# Screening indium-doped crystals to match a target change in volume per atom

In this example we had 12 indium-doped crystals and wanted to find one with a change in volume per atom of 1.66 %, within 0.20 %. We calculated the change in volume per atom with PBE in Quantum ESPRESSO 7.5, one candidate at a time. Earlier calculations had given us the distance to the site's neighbours for each candidate. The table below lists them.

```
candidate,crystal structure,defect,mean distance to neighbours (Å)
Sb,R-3m,"In-doped, cell of 32 atoms",2.9745
RhO2,P4_2/mnm,"In-doped, cell of 24 atoms",2.1027
SiGeSn2,R3m,"In-doped, cell of 28 atoms",2.7266
GeSnTeS,R3m,"In-doped, cell of 28 atoms",2.8309
SnO2,Pa-3,"In-doped, cell of 24 atoms",2.1917
MnCd3S4,I-42m,"In-doped, cell of 32 atoms",2.6167
MgZn4CdO6,P3m1,"In-doped, cell of 36 atoms",2.1080
Ta,bcc,"In-doped, cell of 32 atoms",2.9415
LiPt2Sn,P6_3/mmc,"In-doped, cell of 32 atoms",3.1294
Si2GeSnO8,Pmmm,"In-doped, cell of 48 atoms",2.0635
WMoPb2O8,I-4,"In-doped, cell of 24 atoms",2.6275
Si3GeO8,Cmmm,"In-doped, cell of 24 atoms",2.0705
```

We used a trend seen in earlier results for indium-doped crystals: those with a larger distance to the site's neighbours mostly had a smaller change in volume per atom. This guided which candidate we picked.

We started with In-doped Sb. Its change in volume per atom was -0.78 %.

This was too low, so next we chose a crystal with a smaller distance to the site's neighbours: In-doped MnCd3S4, whose distance to the site's neighbours is 2.6167 Å. It gave 0.71 %.

Since the value was too low, the next candidate needed a smaller distance to the site's neighbours. We took In-doped SnO2 (2.1917 Å), which gave 1.29 %.

We were below the target. Following the rule of thumb, we tried In-doped RhO2, whose distance to the site's neighbours of 2.1027 Å is smaller. The result was 3.26 %.

We drew a straight line through the last two results. It reached the target at a distance to the site's neighbours of about 2.1750 Å, so we took In-doped MgZn4CdO6, the closest remaining candidate at 2.1080 Å. It gave 2.06 %.

The results and the rule behind the search told us that the wanted crystal should have a distance to the site's neighbours between 2.1080 Å and 2.1917 Å. Since no candidate we had not yet tried lay in that range, we stopped there. Of the crystals we computed, In-doped SnO2 came closest, with a value of 1.29 %.